### Setting the minimum direct gap of Be4Te3Se (P-4m2) through the choice of pressure

At which pressure does the minimum direct gap of Be4Te3Se (P-4m2) reach 2.438 eV, within 0.010 eV? mBEEF calculations in VASP 6.6.1 answer this. Calculations are limited to the settings 0, 2, 4 and 6 GPa.

Starting point: 0 GPa, giving 2.523 eV. The first run used an end setting of the range and its result was too high, so only settings on one side remain. The next is 4 GPa, which gives 2.359 eV. A linear estimate based on the last two runs gives about 2.1 GPa. The closest setting available is 2 GPa, with 2.439 eV. That meets the target 2.438 eV within the tolerance. Search complete after three runs.